### Search over biaxial strain in the (001) plane for a wanted minimum direct gap of AgHgAsS3 (Cc)

For AgHgAsS3 (Cc), the biaxial strain in the (001) plane was sought at which the minimum direct gap equals 1.199 eV, within 0.007 eV. The answer was obtained from PBEsol calculations in VASP. The settings at which runs are possible are limited to -4.5, -3, -1.5 and 0 %.

The search was started at -1.5 %, where 1.185 eV was obtained.

Too low a value was obtained, and one run does not show which way to go. A second run at -4.5 % gave 1.250 eV.

As the target is bracketed by the runs at -4.5 % and -1.5 %, a run at -3 %, between them, followed and gave 1.218 eV.

No setting was found that meets the tolerance. The target of 1.199 eV lies between the results for the neighbouring settings -3 % and -1.5 %, but neither is close enough. The closest is -1.5 %, with 1.185 eV. A straight line between the two results reaches the target at about -2.1 %.